# Which of the crystals that contain hydrogen has the wanted effective electron mass?

This search covers 8 crystals that contain hydrogen. The target is an effective electron mass of 0.42 mₑ, within 0.01 mₑ. We run LAK in VASP for one candidate at a time. We did not relax the structures with the same method. The relaxation was done before, with r2SCAN. Earlier calculations provide one more number per candidate, the minimum direct gap. See the table.

\begin{tabular}{lr}
\hline
candidate & minimum direct gap (eV) \\
\hline
SnH5CI3N2 (Amm2) & 1.0 \\
SnP2H5CI3 (Amm2) & 1.6 \\
GeP2H5CI3 (Amm2) & 1.7 \\
PbP2H5CI3 (Amm2) & 1.8 \\
NaHSO4 (P2\_1/c) & 6.3 \\
K2Na2H4SeS3 (Cm) & 3.6 \\
SrAgHS (P4/nmm) & 2.1 \\
CaGeH2O4 (I-42d) & 5.1 \\
\hline
\end{tabular}

Among crystals that contain hydrogen, the effective electron mass is mostly larger where the minimum direct gap is larger. This is known from earlier results. We choose candidates with it in mind. For SnP2H5CI3, the first candidate, the effective electron mass is 0.33 mₑ. The result is too low, so we go to a larger minimum direct gap. The next candidate is K2Na2H4SeS3 (minimum direct gap 3.6 eV). We get 0.38 mₑ. The linear estimate for the minimum direct gap is about 5.2 eV. No crystal left matches it exactly. CaGeH2O4 comes closest with 5.1 eV and gives 0.42 mₑ. So this crystal is the one we wanted. We stop.